# LiTaO3 (R-3c): adjusting biaxial strain in the (0001) plane to reach a chosen minimum direct gap

This search fixes the biaxial strain in the (0001) plane for which LiTaO3 (R-3c) reaches a minimum direct gap of 3.20 eV, give or take 0.01 eV. Calculations: PBEsol, Quantum ESPRESSO. The setup allows runs at 0, +1.5, +3 and +4.5 % and at no other settings.

We start at 0 % and get 3.36 eV. The value from the first run, at an end of the range, is too high. The search therefore continues on the remaining side with +1.5 %, and the result is 3.30 eV. From the last two runs a straight line gives roughly +4.0 %. We take +4.5 % as the nearest setting. Result: 3.07 eV. We fit a straight line to the last two runs, which hits the target near +2.8 %. The run at +3 %, closest to that, gives 3.20 eV. That lies close enough to 3.20 eV, and the search ends after four runs.